Target: a mean nearest-neighbour distance of 2.619 Å ± 0.001 Å for Ni3Au3Sn2 (R-3m). Setting varied: biaxial strain in the (11-20) plane. Method: PET-OMat-S in UPET. Runs are available only at -1.5, -0.75, 0, +0.75 and +1.5 %.

The search starts at 0 %, where the value is 2.622 Å. Because stretching a crystal usually moves its atoms apart, a value that is too high calls for a move toward -1.5 %. That run gives 2.609 Å. Between -1.5 % and 0 % lies the target, so -0.75 % is run and gives 2.615 Å. The search ends without a match. Results for -0.75 % and 0 %, adjacent settings, lie on either side of 2.619 Å, both outside the tolerance. The nearest is 0 % at 2.622 Å. Interpolating linearly gives about -0.32 %.